# Searching for a wanted effective hole mass across crystals of space group P4/mmm

Among 9 crystals of space group P4/mmm, we look for one whose effective hole mass comes to 0.533 mₑ, allowing 0.010 mₑ either way. We calculate the effective hole mass with r2SCAN in VASP 6.6.1, one crystal at a time.

For each candidate, the minimum direct gap is already known from earlier calculations. The table that follows lists them.

```
candidate   minimum direct gap (eV)
Ti3SnPb2O9                      1.6
SrHfAl2O6                       3.2
SrCaS2                          2.8
Zr3SnPb2O9                      2.5
YSc2AlN4                        0.6
YSc5N6                          0.3
CsRbPb2Br6                      2.0
SrCa2AsN                        0.7
Hf3SnPb2O9                      2.6
```

Earlier results for crystals of space group P4/mmm show that those with a larger minimum direct gap mostly have a larger effective hole mass as well. We can use this to guide our choice among the candidates. To begin, we calculate CsRbPb2Br6 and obtain an effective hole mass of 0.174 mₑ. Since the value is too low, a crystal with a larger minimum direct gap is chosen next. This is SrHfAl2O6, with 3.2 eV, and it gives 0.852 mₑ. From a straight line through the two most recent results, we aim for a minimum direct gap of about 2.6 eV. The nearest candidate left is Hf3SnPb2O9, at 2.6 eV, and the calculation gives 0.504 mₑ. A linear estimate from the last two results suggests a minimum direct gap of about 2.7 eV. Among the crystals still left, SrCaS2 is nearest, at 2.8 eV. Its result is 0.539 mₑ. The calculation for SrCaS2 gives 0.539 mₑ, which is close enough to 0.533 mₑ. We are done after four runs.